Search over 11 crystals of space group R3 for a mean nearest-neighbour distance of 2.66 Å within 0.02 Å. Method: MACE-MPA-0 in MACE, one candidate per run.

Known mean atomic mass of each candidate:

```
candidate    mean atomic mass (u)
Cr2BiSbO6                      53
Co3RuSi3Ge                     54
Ta3Co2WMo3                    126
Ga4Ni3Pt                       81
ZnCdGePbO6                     55
GaFeSbAsO6                     42
LaTiRu2O6                      48
Ni2CuTeO6                      40
Lu4AlGa3O12                    56
RbLiBi2O6                      61
YAl2Ga5O12                     34
```

Guide: for crystals of space group R3, earlier results show a larger mean nearest-neighbour distance mostly where the mean atomic mass is higher.

1. For Cr2BiSbO6, tried first, the mean nearest-neighbour distance comes out at 2.10 Å.
2. Too low, hence Ta3Co2WMo3, with mean atomic mass 126 u, which is higher. It gives 2.67 Å.

Ta3Co2WMo3 gives 2.67 Å and meets the target. Total: two runs.